The aim is to find, among 13 crystals that contain vanadium, a crystal whose density is 6.053 g/cm³ within 0.300 g/cm³. Each candidate is calculated in turn with r2SCAN in GPAW 26.7.0. The mean atomic mass of each candidate is already known and is listed below.

| candidate | structure | mean atomic mass (u) |
|---|---|---|
| TaNb3VN5 | Cm | 58.1 |
| NbVO5 | P2/m | 32.0 |
| V2Co3PtSi2 | Pm | 66.2 |
| VAl | P4/mmm | 39.0 |
| V2ZnO6 | C2/m | 29.3 |
| Ti2V2PdSi3 | Pmmm | 48.5 |
| V2Cl | C222 | 45.8 |
| V3Al2N | P4_132 | 36.8 |
| Ti2VWSi8 | C222 | 46.3 |
| V2O | C222 | 39.3 |
| VCo3 | Cu3Au type | 56.9 |
| Hf2VN3 | P-3m1 | 75.0 |
| Ta2VC3 | I4/mmm | 74.8 |

Earlier results for crystals that contain vanadium show that those with a higher mean atomic mass mostly have a higher density. This guides the choice among the candidates. The first candidate is V2Cl, with a density of 5.011 g/cm³. The result is below the target. A higher mean atomic mass is chosen next: Ti2V2PdSi3, with 48.5 u, which gives 5.848 g/cm³. The crystal therefore meets the target. No further candidates were examined.